# Search among crystals of three elements for a chosen minimum direct gap

This section describes a search among 12 crystals of three elements for a minimum direct gap of 2.58 eV, within a tolerance of 0.20 eV. Each candidate was calculated in turn with B3LYP as implemented in the unnamed code. The geometries entering these calculations come from a prior relaxation with PBEsol. For all candidates, the mean atomic mass is already known. The values are given in the following table.

<table>
<tr><th>candidate</th><th>structure</th><th>mean atomic mass (u)</th></tr>
<tr><td>Al4As3P</td><td>Amm2</td><td>45</td></tr>
<tr><td>BiVO4</td><td>P4/nbm</td><td>54</td></tr>
<tr><td>ZrSi3O8</td><td>Cmmm</td><td>25</td></tr>
<tr><td>GaAlN2</td><td>R-3m</td><td>31</td></tr>
<tr><td>ZnHg4S5</td><td>I-4m2</td><td>103</td></tr>
<tr><td>CdHg4S5</td><td>I-4m2</td><td>108</td></tr>
<tr><td>BaNaP</td><td>P-62m</td><td>64</td></tr>
<tr><td>Mg3Zn2O5</td><td>I4/mmm</td><td>28</td></tr>
<tr><td>TiGeO4</td><td>Cmmm</td><td>31</td></tr>
<tr><td>TiSi3O8</td><td>Cmmm</td><td>22</td></tr>
<tr><td>NaAgSe</td><td>P4/nmm</td><td>70</td></tr>
<tr><td>K2TeCl6</td><td>Fm-3m</td><td>46</td></tr>
</table>

In earlier results for crystals of three elements, the mean atomic mass and the minimum direct gap mostly move in opposite directions, so that a higher mean atomic mass goes with a smaller minimum direct gap. We use this to pick candidates. The search begins with GaAlN2. Its minimum direct gap is 4.53 eV. Since the result is too high, we moved to a higher mean atomic mass and calculated NaAgSe (70 u), obtaining 1.36 eV. A linear estimate from the last two results places the target near a mean atomic mass of 55 u. The closest remaining candidate is BiVO4, at 54 u, which gives 2.62 eV. That matches the target of 2.58 eV, so this is the crystal sought, found after three runs.